At which biaxial strain in the (001) plane does In2BP3 (I-4m2) reach a mean nearest-neighbour distance of 2.2879 Å, within 0.0020 Å? This is determined by calculations with PET-OMAD-S in UPET 0.3.1. Runs exist for -3.6, -2.4, -1.2 and 0 % only. Other settings are not covered.

A first calculation at -3.6 % gives 2.2678 Å. The current value is too low. Since stretching a crystal usually moves its atoms apart, the next setting is -2.4 %, which gives 2.2781 Å. A linear estimate based on the last two runs gives -1.3 %. The closest available setting is -1.2 %. It yields 2.2884 Å. This is within the tolerance, and the search ends.

Each run is given below, in the sequence in which it was carried out.

| strain (%) | mean nearest-neighbour distance (Å) |
|---|---|
| -3.6 | 2.2678 |
| -2.4 | 2.2781 |
| -1.2 | 2.2884 |